**A target band gap among crystals of space group I4/mmm**

The goal is to find, among 9 crystals of space group I4/mmm, a crystal with a band gap of 1.961 eV. A deviation of 0.100 eV is accepted. The band gap of each candidate is computed separately with HSE06 in the unnamed code. The crystal structures were relaxed beforehand with PBE.

The following table gives the mean atomic mass of all candidates. These values were available before the search.

| candidate | mean atomic mass (u) |
|---|---|
| Na4Li2MnCl8 | 30 |
| SrO2 | 40 |
| Nd2PdO4 | 66 |
| Ba3Sn2O7 | 63 |
| BaO2 | 56 |
| CsAgO | 86 |
| Ca4As2O | 47 |
| CaO2 | 24 |
| Na2Li4MnCl8 | 27 |

Among crystals of space group I4/mmm, a higher mean atomic mass mostly goes with a smaller band gap. The search uses this rule to choose the next candidate. We start with Nd2PdO4. The calculation gives 0.000 eV. This is too low. A crystal with a lower mean atomic mass is next: Ca4As2O, with 47 u. It gives 1.990 eV. The tolerance is met by this crystal. The search took two runs in total.